This search looks for the thickness of a film with (010) faces that gives Cd3HgSe2S2 (Cm) a minimum direct gap of 1.63 eV ± 0.04 eV. The runs are made with PBE+D3 in CP2K. The structures were not relaxed with the method used here. They were relaxed with PBE first. Runs are possible only at 4.3, 6.5, 8.6 and 10.8 Å.

The first run, at 10.8 Å, gives 1.19 eV.

The first run used a setting at one end of the range. Its value was too low. Only settings on one side remain. The next run uses 6.5 Å. It gives 1.61 eV.

This is within the tolerance. The search ends.